Using UPET with PET-MAD-S 1.6, we search for the biaxial strain in the (001) plane at which the minimum optical phonon frequency of TiPtSi (Pnma) equals 79.30 cm⁻¹, allowing 0.60 cm⁻¹. Runs can be performed at -4.5, -3, -1.5 and 0 %, but not at any intermediate setting.

A first run at -4.5 % gives 83.04 cm⁻¹. The first run used an end setting of the range and gave a value that is too high, so only settings on one side remain. We therefore continue with -3 %, which gives 79.11 cm⁻¹. This is within the tolerance, so the search ends here after two runs.